WO3 (P4/ncc): locating a target electron affinity as a function of thickness of a film with (100) faces

The thickness of a film with (100) faces at which the electron affinity of WO3 (P4/ncc) reaches 7.61 eV, within 0.10 eV, is determined from PBE calculations performed with GPAW 26.7.0. Only the settings 5.3, 8, 10.7 and 13.4 Å were accessible to the calculations.

An initial run at 5.3 Å yields 5.72 eV. The value from the first run at an extreme setting was found to be too low, which left settings on one side only. 8 Å was taken next and gave 6.74 eV.

Since the target has not yet been reached, the setting is moved further in the same direction to 13.4 Å, where 7.62 eV is obtained. With this value, the target of 7.61 eV is reached within the tolerance after three runs, and the search was stopped.